Calculations with PBE in CP2K were run one candidate at a time to find which of 9 crystals of space group C2/m had a band gap of 0.36 eV, within 0.05 eV. The calculations started from crystal structures that had been relaxed with PBEsol.

The mean atomic mass of each candidate was already known and is listed below.

| candidate | mean atomic mass (u) |
|---|---|
| Al4Ni3 | 41 |
| Nb2W3 | 147 |
| Sr2HfRuO6 | 55 |
| GeSe4C | 67 |
| LiCo2AgO4 | 37 |
| Sc5B2N7 | 25 |
| Mg5CdO6 | 27 |
| K4CuAgP2 | 49 |
| Y3Ga2Ir2Sb2 | 115 |

Among crystals of space group C2/m, earlier results indicated that the band gap was mostly smaller where the mean atomic mass was higher. The search was guided by this. The calculation for the first candidate, LiCo2AgO4, gave 0.57 eV. That was too high, so a crystal with a higher mean atomic mass came next: K4CuAgP2, whose mean atomic mass was 49 u. It gave 1.18 eV. With K4CuAgP2, the result moved away from the target although the rule of thumb suggested otherwise, so the mean atomic mass was not the only factor at work. The search continued. Because the last result was too high, GeSe4C, with a higher mean atomic mass of 67 u, was calculated next and gave 0.36 eV. With this result close enough to 0.36 eV, the search among the crystals was complete.